We want the band gap of SiGe (zinc blende) to be 0.43 eV, give or take 0.01 eV. The setting we change is the pressure. Each run is a PBEsol calculation in VASP. Keep the available settings in mind. They are 0, 1.5, 3, 4.5 and 6 GPa, and nothing in between.

Our first setting is 0 GPa. It gives 0.46 eV. The first run sat at one end of the settings, and the value was too high. There is nowhere to go but the other way. So the next run uses 1.5 GPa, which gives 0.43 eV. Good, that is within the tolerance. No more runs are needed.